For CdSnO3 (R-3), the aim is a band gap of 1.306 eV, within 0.030 eV. The question is what thickness of a film with (0001) faces gets there, and PBEsol calculations in GPAW 26.7.0 answer it. The calculations can only be run at a fixed set of settings: 5, 10, 15 and 20 Å.

Starting at 5 Å, the calculation gives 1.971 eV. With the first run at a limit of the range and its value too high, the remaining candidates all lie on one side. Trying 10 Å next gives 1.643 eV.

Heading the right way but not yet there, the next calculation goes on to 15 Å. It returns 1.426 eV. Closer, but not close enough. Pushing on to 20 Å gives 1.314 eV. With that, the target of 1.306 eV is met within the tolerance after four runs.